Finding the share of Ga replaced by Al that gives Ga2AsP (P2_1/m) a chosen lattice parameter b

We want the share of Ga replaced by Al that brings the lattice parameter b of Ga2AsP (P2_1/m) to 3.9239 Å, to within 0.0009 Å. Calculations with r2SCAN+D4 in the unnamed plane-wave code are used to find it. The available settings are 0, 25, 62.5, 75 and 100 %. Calculations at any other setting cannot be requested.

The search begins with a run at 62.5 %, which gives 3.9219 Å. This is below the target, and one run does not show which way to go, so a second run is made at 75 %. It gives 3.9242 Å. That is close enough to 3.9239 Å to fall within the tolerance, and the search stops after two runs.